The target is a transverse speed of sound of 2.305 km/s, with a tolerance of 0.050 km/s. We compute candidates from 11 crystals that contain zinc one after the other, using PET-MAD-S 1.6+D3(BJ) in UPET.

The candidates and their known mean atomic mass are:

```
candidate,mean atomic mass (u)
Ba7SrZn4S12 (Pm),70.6
ZnGeN2 (R3m),41.5
ZnTe (P6_222),96.5
Zn3Be2SeS4 (R3m),42.1
Zn2Cd3HgSe6 (P3m1),95.2
Zn2Cd4TeS5 (P3m1),72.4
Zn2GaCuS4 (I-42m),49.0
Zn3Te2S (I-4m2),80.6
MgZnHgS3 (P3m1),64.4
Zn2Cd4TeS5 (C2),72.4
MgZnSe2 (P3m1),61.9
```

Among crystals that contain zinc, a higher mean atomic mass has mostly gone together with a lower transverse speed of sound in earlier results, and the search makes use of this.

Candidate one is ZnGeN2, which yields 3.848 km/s.

Too high. Next comes Zn3Te2S, with a higher mean atomic mass of 80.6 u. We obtain 2.292 km/s.

With its value inside the tolerance around the target of 2.305 km/s, this crystal completes the search after two runs.